**Adjusting biaxial strain in the (001) plane to reach a target band gap in Ge4TeSe2S (Pm)**

To find the biaxial strain in the (001) plane that gives Ge4TeSe2S (Pm) a band gap of 0.32 eV (within 0.02 eV), we ran a series of LDA calculations in Quantum ESPRESSO 7.5. The structures used here were first relaxed with rev-vdW-DF2. The tabulated values were then calculated on those fixed structures. Only the settings -1, 0, +1 and +2 % can be used here, so any value in between has to be judged from these runs.

Starting at 0 %, we obtain 0.51 eV.

Too high. One run is not enough to know which way to go, so the next run is at +1 %. It gives 0.68 eV.

Drawing a straight line through the last two results, the target falls at about -1.1 %. The nearest setting we can use is -1 %. It gives 0.31 eV.

This is acceptably close to the target of 0.32 eV, so the search is complete.

All of the runs discussed so far are summarised below, in the order in which they were performed.

| strain (%) | band gap (eV) |
|---|---|
| 0 | 0.51 |
| 1 | 0.68 |
| -1 | 0.31 |